**Searching crystals of space group P4/mmm for a chosen density**

Which of 8 crystals of space group P4/mmm has a density of 7.403 g/cm³, to within 0.100 g/cm³? We calculate the density for one candidate at a time, using PET-OMat-S in UPET. The mean atomic mass is already known for all the candidates. It is listed below.

\begin{tabular}{lr}
\hline
candidate & mean atomic mass (u) \\
\hline
Nb2MoN3 & 54 \\
Co2Cu & 60 \\
Ta4Co2WMo & 140 \\
Ti2NiCu & 54 \\
Mn2NiPd & 69 \\
Ca2TaBiO6 & 57 \\
Mn5Mo3 & 70 \\
NbMoCN & 54 \\
\hline
\end{tabular}

A helpful pattern from earlier results on crystals of space group P4/mmm is that a higher mean atomic mass usually comes with a higher density. We follow it when choosing.

We begin with Mn2NiPd, which gives a density of 8.361 g/cm³. Since the value is too high, we look for a lower mean atomic mass. Co2Cu has 60 u, and its result is 7.355 g/cm³. This is close enough, so this crystal is our answer after two runs.